Target ionisation energy of Ge (P4_32_12): determination of the thickness of a hydrogen-capped film with (001) faces

Target: an ionisation energy of 5.108 eV for Ge (P4_32_12), within 0.008 eV, set by thickness of a hydrogen-capped film with (001) faces. Runs use PBE in VASP. The crystal structures were relaxed beforehand with PBEsol. The accessible settings are limited to 5.3, 7, 8.8 and 10.5 Å.

At 5.3 Å, the first result is 5.207 eV. The first run used an extreme setting and gave a value that is too high, which leaves settings on one side only. The next is 8.8 Å, giving 5.110 eV. The target 5.108 eV is met within the tolerance, which ends the search after two runs.